Calculations with PW91 in GPAW are carried out on 12 crystals of space group P-3m1, one at a time, to find one with a density of states near the Fermi level of 0.80 states/eV per atom, within 0.02 states/eV per atom. The atomic positions and cell parameters were fixed at the result of a preceding relaxation with PBE. The table below gives the known mean atomic mass of every candidate.

```
candidate   mean atomic mass (u)
Zr2Nb4C3                    65.6
TiNbAlC                     44.9
TiMoN2                      43.0
ZrHfIn2Si2                  92.6
Co2PdSi6                    43.6
HfMnIn2Si2                  86.5
Au2SnPbO4                   98.0
VMoN2                       43.7
Au2PtSnO4                   96.5
HfTiIn2Si2                  85.4
HfMoN2                      75.6
Co2NiSi6                    38.3
```

The selection of candidates is guided by earlier results for crystals of space group P-3m1, in which a higher mean atomic mass mostly goes with a higher density of states near the Fermi level.

The first calculation is carried out for Zr2Nb4C3 and yields a density of states near the Fermi level of 0.63 states/eV per atom. As the result is too low, a candidate with a higher mean atomic mass is taken next. For HfTiIn2Si2 (85.4 u), the calculation gives 0.79 states/eV per atom. This crystal is therefore the one sought, and the search ends after two runs.